## Share of N replaced by C as a means to set the density of Hf3Nb5N8 (Amm2)

For Hf3Nb5N8 (Amm2), the density is to reach 9.955 g/cm³, within 0.030 g/cm³. The share of N replaced by C needed for this is found with PET-MAD-S 1.6 calculations in UPET. The available runs are limited to 0, 25, 62.5, 87.5 and 100 %.

Starting at 25 %, the value is 10.153 g/cm³. This lies above the target. To find the direction, a second run is made at 0 %. The result is 10.320 g/cm³. A linear estimate from the last two runs puts the target near 55 %. The closest available setting is 62.5 %, which gives 9.946 g/cm³. That is within the tolerance, so no further run is needed.